The target is a minimum direct gap of 0.73 eV, with a tolerance of 0.05 eV, and the candidates are 10 crystals that contain tungsten. Their minimum direct gap is calculated one by one with GLLB-SC in GPAW 26.7.0. Before these calculations, the structures were relaxed with a different method, rev-vdW-DF2.

The known values of the mean atomic mass for the candidates are collected in the following table.

```
candidate,mean atomic mass (u)
WMoO6 (Pm),46.97
WTeS (P-3m1),114.50
WMoTe4 (P-3m1),131.70
WSe2 (P6_3/mmc),113.93
WO2 (P6_3/mmc),71.95
WMo3Te5Se3 (P3m1),112.22
W3MoS8 (Pmm2),75.33
WMo3Se8 (Pmm2),91.95
Cu2WSe2S2 (P2),76.14
WMo3Te3Se5 (P3m1),104.11
```

For crystals that contain tungsten, it is known from earlier results that the mean atomic mass and the minimum direct gap mostly move in opposite directions: those with a higher mean atomic mass tend to have a smaller minimum direct gap. This served as a guide in choosing.

As a starting point, W3MoS8 is calculated, giving a minimum direct gap of 1.88 eV.

With the result too high, WMo3Te5Se3 is chosen next for its higher mean atomic mass of 112.22 u. It gives 0.73 eV.

This value meets the target within the tolerance, so this crystal is the one being looked for.